The aim of this search is the pressure that brings the lattice parameter c of TaVS5 (P2/m) to 14.69 Å within 0.01 Å. All runs use PET-OMAD-S in UPET 0.3.1. Runs are possible only at 0, 2, 4 and 6 GPa, so the answer has to come from these settings.

My first calculation was at 0 GPa. The result is 14.82 Å. The value so far was too high. Since pressure usually shortens the lattice parameters, I moved to 2 GPa, on the side this points to, and obtained 14.75 Å. On a linear estimate through the last two runs, the target lies at about 3.7 GPa. I used 4 GPa, the nearest available, and obtained 14.68 Å. This result lies within the tolerance, and I ended the search at this point.

Below is the full list of my runs up to this point, given in the order I ran them.

```
pressure (GPa)	c (Å)
0	14.82
2	14.75
4	14.68
```